## Finding the biaxial strain in the (0001) plane at which Sb2Te2S (R3m) reaches a wanted mean nearest-neighbour distance

For Sb2Te2S (R3m), we ask which biaxial strain in the (0001) plane gives a mean nearest-neighbour distance of 2.904 Å, with a tolerance of 0.001 Å, and answer it with PBE+D3(BJ) runs in VASP 6.6.1. Runs can be performed at -0.5, 0, +0.5 and +1 %, but not at any intermediate setting.

We start at -0.5 %, which gives 2.895 Å. So far the value is too low. We know that stretching a crystal usually moves its atoms apart, so the search continues with 0 % and obtains 2.899 Å. Fitting a straight line to the last two runs gives about +0.62 %. Running at +0.5 %, the nearest setting, yields 2.904 Å. This is within the tolerance, so the search ends here after three runs.